## Searching crystals that contain fluorine for a target band gap

Which of 14 crystals that contain fluorine has a band gap of 5.02 eV, within 0.30 eV? The band gap is calculated with r2SCAN in the unnamed plane-wave code, one candidate at a time. For all candidates, the mean atomic mass is known in advance:

| candidate | structure | mean atomic mass (u) |
|---|---|---|
| SrNiF6 | R-3m | 32.54 |
| Ba4I2BrClF4 | I4mm | 82.87 |
| Cs2LiGaH4F2 | C2/m | 38.45 |
| CsAs4F13 | I-4 | 37.75 |
| NiAuF6 | P3 | 46.21 |
| RbK2Mn2F7 | I4/mmm | 33.88 |
| CaTiF6 | Fm-3m | 25.24 |
| K2GeF6 | P-3m1 | 29.42 |
| BaZnAsF | P4/nmm | 74.16 |
| MgZn3F8 | Immm | 31.04 |
| Ag2F | CdI2 type | 78.25 |
| CaLiF3 | cubic perovskite | 20.80 |
| CaSnF6 | Fm-3m | 34.10 |
| Cd2HF3 | Pn-3m | 47.14 |

Among crystals that contain fluorine, a higher mean atomic mass mostly goes with a smaller band gap, as earlier results show. The search uses this to pick candidates.

We start with K2GeF6 and obtain 7.27 eV.

This is too high, so the next candidate has a higher mean atomic mass: Cd2HF3, at 47.14 u. It gives 3.34 eV.

From a straight line through the two latest results, the target lies at a mean atomic mass of roughly 39.57 u. We take Cs2LiGaH4F2, with 38.45 u, and obtain 2.98 eV.

The rule of thumb fails for Cs2LiGaH4F2, whose result moved away from the target. The mean atomic mass is therefore not the only thing that counts. With the result too low, a lower mean atomic mass was called for, and SrNiF6 (32.54 u) came next, giving 2.10 eV.

For SrNiF6, the result lies further from the target than before. This shows that the mean atomic mass does not determine everything. Being below the target, this result points to a lower mean atomic mass. MgZn3F8, with 31.04 u, was therefore calculated next and gives 4.90 eV.

That meets the tolerance. The search ends here after five runs.